## Adjusting the maximum zone-centre phonon frequency without LO shift of ZrN (rock salt) by biaxial strain in the (001) plane

This section follows a search for the biaxial strain in the (001) plane at which the maximum zone-centre phonon frequency without LO shift of ZrN (rock salt) equals 568 cm⁻¹ within 3 cm⁻¹, using PBEsol in VASP 6.6.1. It is worth keeping in mind that the runs are limited to a fixed set of settings, namely -2.25, -1.5, -0.75 and 0 %.

We start at -1.5 % and obtain 544 cm⁻¹.

We are below the target, and with only one run the way forward is not clear. At 0 % the value is 502 cm⁻¹.

A straight line through the last two runs reaches the target at about -2.36 %. The nearest setting available is -2.25 %, which gives 566 cm⁻¹.

This is within the tolerance of the target, so the search ends here.